Among 11 crystals that contain germanium, I look for one with an elastic constant C44 of 23.5 GPa, allowing 3.0 GPa either way. Each candidate is calculated separately with PBEsol in the unnamed plane-wave code. For each candidate, the volume per atom is known from earlier calculations and is given here.

| candidate | structure | volume per atom (Å³) |
|---|---|---|
| Zn2SiGeP4 | I-4 | 19.194 |
| NbGe2 | P6_222 | 15.872 |
| Ca3GeAs | Pm-3m | 31.936 |
| ZnNiGe2 | P-3m1 | 15.461 |
| ZrTiGe | P-62m | 17.648 |
| ZnAu2GeTe4 | I-4 | 29.282 |
| Lu2Ge2O7 | Fd-3m | 10.751 |
| ZnGeAs2 | I-42d | 22.363 |
| WGe2 | P6_222 | 14.934 |
| LiLaGe | P6_3mc | 22.685 |
| Si3Ge6SnPb2 | P31m | 25.571 |

I choose the next candidate using a trend from earlier results: in crystals that contain germanium, a larger volume per atom mostly comes with a lower elastic constant C44.

I begin the search with Lu2Ge2O7 and obtain an elastic constant C44 of 114.8 GPa.

Since the value is too high, I choose a crystal with a larger volume per atom, namely Si3Ge6SnPb2 at 25.571 Å³. Its result is 27.9 GPa.

To bring the value down, I go to a crystal with a larger volume per atom: ZnAu2GeTe4 (29.282 Å³). It gives 25.5 GPa.

This candidate is the one I wanted, found after three runs.